At which biaxial strain in the (010) plane does the mean nearest-neighbour distance of Si5Ge3Sn4 (Cm) reach 2.4720 Å, within 0.0020 Å? We answer this with PET-OMAD-S calculations in UPET. The choice is limited to -1, 0, +1 and +2 %. A run at a setting in between is not possible.

We begin with +1 % and obtain 2.4616 Å.

From physics we know that stretching a crystal usually moves its atoms apart. The current value is too low, so we move to +2 %. The result is 2.4726 Å. The value matches 2.4720 Å within the tolerance, and no further run is needed.